**How to tune the volume per atom of TaNb3C2N2 (C2/m) through the biaxial strain in the (100) plane**

We look for the biaxial strain in the (100) plane at which TaNb3C2N2 (C2/m) has a volume per atom of 11.64 Å³. A result within 0.02 Å³ of this counts as a match. All runs use SevenNet-0 in SevenNet. Before we look for an answer, keep in mind that calculations can only be run at a fixed set of settings, namely 0, +1.5, +3 and +4.5 %.

Our first calculation is at 0 %, and the result is 11.22 Å³.

At this point the result is too low. Here a basic fact helps us: stretching a crystal usually gives it more volume. Following it, we choose +3 % for the next run and obtain 11.50 Å³.

If we draw a straight line through the last two results, it meets the target at roughly +4.5 %. We take the closest available setting, +4.5 %, and get 11.64 Å³.

We have reached 11.64 Å³ within the tolerance, and the search ends here.